Calculations with MACE-MPA-0 in MACE were made to find at which strain along [11-20] under uniaxial stress the uniaxial stress of FeNi3 (R-3m) would come to -2.2 GPa, with a tolerance of 0.5 GPa. Only the settings -2, -1, +1 and +2 % were open to calculation.

At +1 %, the first calculation yielded 2.1 GPa.

So far the result had been too high. It is known that more stretching needs more tensile stress. The search therefore moved to -1 %, and this gave -2.5 GPa. It fell within the tolerance, so the search stopped at this point.